This workflow searches 10 films with (10-10) faces for a minimum direct gap of 4.502 eV, accepting results within 0.070 eV. Each candidate is calculated in turn with PBE in GPAW.

For reference, the table below lists the mean nearest-neighbour distance of every candidate, taken from earlier calculations.

```
candidate       crystal structure                    film  mean nearest-neighbour distance (Å)
GeTe(10-10)                     –  7 Å, Te at the surface                                2.803
K2PtF6(10-10)               P-3m1                  15.3 Å                                2.162
ZnTe(10-10)              wurtzite                   7.5 Å                                2.596
GaSb(10-10)              wurtzite                   3.8 Å                                2.659
BeTe(10-10)              wurtzite                  13.8 Å                                2.407
GaInS3(10-10)                 R32                   5.6 Å                                2.325
AlN(10-10)               wurtzite                  13.5 Å                                1.864
HfSiO4(10-10)              P6_3mc                   5.1 Å                                1.710
ScAl3O6(10-10)              P-3m1                  10.9 Å                                1.879
CuI(10-10)               wurtzite                   3.7 Å                                2.550
```

The search draws on a trend seen in earlier results for films with (10-10) faces, where a larger mean nearest-neighbour distance mostly comes with a smaller minimum direct gap.

The calculation for ScAl3O6(10-10), the first candidate, yields a minimum direct gap of 3.139 eV.

Since the value is too low, HfSiO4(10-10) is tried next because of its smaller mean nearest-neighbour distance of 1.710 Å. Its result is 4.462 eV.

That matches the target within the tolerance, and the search stops.